Our aim is to find the biaxial strain in the (001) plane at which ScN (rock salt) has a strain normal to the plane of -1.41 %, within 0.10 %. To this end we carry out a series of TPSS calculations in VASP 6.6.1. Here the choice is limited: a run can be performed at -3, -1.5, +1.5 and +3 %, and at no other setting.

Our first run is made at -1.5 % and returns 0.75 %. To correct a value that is too high, we use the fact that a crystal that is stretched in a plane usually gets thinner across it. It points to +1.5 % as the next setting, for which we find -0.72 %.

A linear estimate from the last two runs places the target near +2.9 %. The nearest setting we can use is +3 %, and there the calculation gives -1.39 %. Since this is within the tolerance of the target, the search ends at this point.